**Finding the biaxial strain in the (010) plane that gives Ba2SrTi3O9 (Amm2) a target band gap**

Which biaxial strain in the (010) plane gives Ba2SrTi3O9 (Amm2) a band gap of 1.841 eV, to within 0.008 eV? Runs with PBEsol in CP2K settle the question. For this task, you pick your runs from -4.5, -3, -1.5 and 0 % and from nothing else.

You start at 0 % and obtain 1.998 eV.

The first value is too high, and the setting behind it already lies at the edge of the range. The remaining candidates all lie on one side, and -1.5 % comes next. It yields 1.966 eV.

The last step went the right way but not far enough, so the next run goes further, to -3 %. It gives 1.924 eV.

The value moved toward the target but did not reach it. You continue to -4.5 % and get 1.837 eV.

With 1.837 eV at -4.5 %, the target is met, and the search ends after four runs.